Which of 11 crystals that contain tellurium has a volume per atom of 19.4 Å³, within 0.7 Å³? The volume per atom is calculated with PET-OMat-S in UPET 0.3.1, one candidate at a time. For each candidate, the mean atomic mass is available in advance, as shown here.

```
candidate	mean atomic mass (u)
MnCdTe2 (I-42d)	106
WTeO6 (R-3)	51
Hg5Te3Se2 (Imm2)	154
Cu4GeSnTe6 (Cm)	101
TeO2 (P4_32_12)	53
LiGaTe2 (P-4m2)	83
Sn4Te2SeS (P2/m)	105
Ag2Te (P2_1/c)	114
MnPtTe2 (P-3m1)	126
Pd2TeS3 (P2_1)	73
Nb5TeSeS2 (Cm)	82
```

Among crystals that contain tellurium, previous calculations indicate that a higher mean atomic mass usually goes with a larger volume per atom. This trend informs which candidate to examine next.

Calculated first, MnPtTe2 has a volume per atom of 22.2 Å³. With the value above the target, Ag2Te is chosen for its lower mean atomic mass of 114 u. Its result is 23.5 Å³. Contrary to expectation, Ag2Te lies further from the target. The mean atomic mass alone does not decide the outcome, and the search goes on. Since the value is too high, the next candidate should have a lower mean atomic mass. Cu4GeSnTe6, with 101 u, gives 28.5 Å³. The outcome for Cu4GeSnTe6 runs against the rule of thumb and takes the value away from the target. Other factors besides the mean atomic mass must play a part, and the search continues. With the value above the target, TeO2 is chosen for its lower mean atomic mass of 53 u. Its result is 15.8 Å³. Linear estimation gives a mean atomic mass of about 67 u for the target. Among the candidates left, Pd2TeS3 lies nearest at 73 u, and its result is 19.0 Å³. This is the crystal the search was meant to find, and it took five runs to reach it.